**Screening crystals that contain carbon for a target volume per atom**

Which of 12 crystals that contain carbon has a volume per atom of 15.33 Å³, within 0.20 Å³? To find out, we calculate the volume per atom of one candidate after another with PET-OMat-S+D3(BJ) in UPET. Known values of the mean atomic mass for the candidates are collected in this table.

```
candidate            mean atomic mass (u)
CO2 (Pnma)                           14.7
PdH12C12N2Cl4 (P-1)                  14.0
Si4PbC7 (P-6)                        33.6
NbInC2 (P6_3mc)                      57.9
TiC (zinc blende)                    29.9
Na2PdC2 (P-3m1)                      35.3
H4CN2O (Pnma)                         7.5
GeSiC2 (P-6m2)                       31.2
HfSiC2 (P3m1)                        57.6
Si7GeC8 (R3m)                        22.8
VBiC2 (P6_3mc)                       71.0
MgAl2C2 (P-3m1)                      20.5
```

Among crystals that contain carbon, a higher mean atomic mass has mostly gone together with a larger volume per atom in earlier results. The search uses this as a guide. The first candidate is VBiC2, and its volume per atom comes out as 16.23 Å³. The result lies above the target. We therefore move to a lower mean atomic mass and calculate HfSiC2 (57.6 u), which yields 12.97 Å³. The result lies below the target. We therefore move to a higher mean atomic mass and calculate NbInC2 (57.9 u), which yields 15.36 Å³. This is the crystal that was looked for, so the search ends here.